Here we look for a crystal with a minimum direct gap of 1.04 eV, within 0.03 eV, among 11 single layers. One candidate at a time is calculated with rVV10 using VASP 6.6.1.

Earlier calculations give the mean nearest-neighbour distance of each candidate, listed in the table below.

```
candidate  mean nearest-neighbour distance (Å)
Sc2CCl2                                   2.45
BN                                        1.45
Hf2SeS3                                   2.59
MoTe2                                     2.77
WMoSe4                                    2.57
GeSnSe2                                   2.66
Sn2SeS3                                   2.64
GaInSe2                                   2.57
SnBiSbSe4                                 2.94
WTeSe                                     2.65
InSbSe3                                   2.82
```

Among single layers, those with a larger mean nearest-neighbour distance have mostly shown a smaller minimum direct gap in earlier results. That rule guides the choice here. Starting with WTeSe, the calculation yields 1.30 eV. Because the result is too high, we choose MoTe2, whose mean nearest-neighbour distance of 2.77 Å is larger. Its result is 1.03 eV. This is the crystal we were looking for, so the search is finished.